**Finding the biaxial strain in the (110) plane that gives VPbO3 (P4mm) the wanted band gap**

Goal: the biaxial strain in the (110) plane that brings the band gap of VPbO3 (P4mm) to 0.43 eV, within 0.01 eV. Each run is a calculation with r2SCAN in VASP. The setup allows runs at -0.8, 0, +0.8 and +1.6 %, with no settings in between or beyond these.

I start at 0 %, which gives 0.36 eV. This is below the target. To see how the value responds, I run at −0.8 % as well and get 0.32 eV.

A straight line through the last two runs reaches the target at about +1.40 %. The nearest available setting is +1.6 %, which gives 0.43 eV. That is close enough to the target of 0.43 eV, and the search stops after three runs.